**HfMoO5 (Pmn2_1): setting the volume per atom by strain along [010] under uniaxial stress**

This brief seeks the strain along [010] under uniaxial stress that brings the volume per atom of HfMoO5 (Pmn2_1) to 14.641 Å³ within 0.020 Å³, using SevenNet-l3i5+D3(BJ) in SevenNet. No settings other than -1.2, 0, +1.2 and +2.4 % are available for calculation.

At 0 %, the first result is 14.528 Å³. +1.2 % is chosen next because the value is too low and stretching a crystal usually gives it more volume. It gives 14.640 Å³. This is within the tolerance, so the search ends.